Which of 11 crystals of space group P3m1 has a longitudinal speed of sound of 3.55 km/s, within 0.20 km/s? We calculate the longitudinal speed of sound with r2SCAN in VASP, one candidate at a time. Earlier calculations give the volume per atom of each candidate:

| candidate | volume per atom (Å³) |
|---|---|
| Al3SbP2 | 23.25 |
| Mg3HgSeS3 | 24.26 |
| YScInN3 | 12.91 |
| Cd2HgSe3 | 29.20 |
| Si5Pb | 22.87 |
| Ga3SbP2 | 22.94 |
| Hg4TeSe3 | 31.17 |
| AlIn2AsP2 | 24.73 |
| In3SbP2 | 28.74 |
| Al3P2N | 16.84 |
| Cd2TeS | 30.19 |

Earlier results for crystals of space group P3m1 show that those with a larger volume per atom mostly have a lower longitudinal speed of sound. We use this to guide the choice.

First we calculate In3SbP2, which gives a longitudinal speed of sound of 4.30 km/s. Too high. A larger volume per atom should help, so we try Hg4TeSe3 (31.17 Å³) and get 2.86 km/s. Joining the last two results with a straight line, we expect the target near a volume per atom of 30.01 Å³. The nearest candidate left is Cd2TeS, with 30.19 Å³. It yields 3.58 km/s. That value matches the target, 3.55 km/s, and the search ends after three runs.